For Sc2GaInO6 (R3), the strain along [11-20] under uniaxial stress required to bring the volume per atom to 11.842 Å³, within 0.005 Å³, was established by a series of MACE-MPA-0 calculations with MACE. Only the settings -0.75, 0, +0.75 and +1.5 % could be sampled in the calculations.

The first calculation, performed at 0 %, yielded 11.811 Å³.

The value obtained so far was too low. Since stretching a crystal usually gives it more volume, the search moved to +0.75 %, which gave 11.842 Å³. This result agrees with the target within the tolerance, so that no further runs were required.